The aim is to identify the pressure for which YScAlN3 (Amm2) exhibits a band gap of 0.44 eV within 0.01 eV. The calculations employ rVV10 as implemented in VASP 6.6.1. The crystal structures were relaxed beforehand with r2SCAN. The set of settings at which runs were possible comprises 0, 4, 8 and 12 GPa and no others.

We begin at 8 GPa, which gives 0.39 eV. The result falls short of the target. As the direction of the dependence is not yet known, a further run at 0 GPa is performed, yielding 0.45 eV. With this result inside the tolerance, the search is complete after two runs in total. Between the runs, a value of exactly 0.44 eV is expected near 1.33 GPa.